Which biaxial strain in the (001) plane gives CrCS (Pmn2_1) a density of 4.89 g/cm³, within 0.01 g/cm³? This is found by calculation, with PBEsol in ABINIT 10.8.3. The available settings are -0.8, 0, +0.8 and +1.6 %, and no others.

The search begins at 0 %, which gives 4.95 g/cm³. So far the result is too high. It is known that stretching a crystal usually lowers its density. The search therefore moves to +0.8 %, which gives 4.89 g/cm³. That meets the target of 4.89 g/cm³ within the tolerance, so no further runs are needed.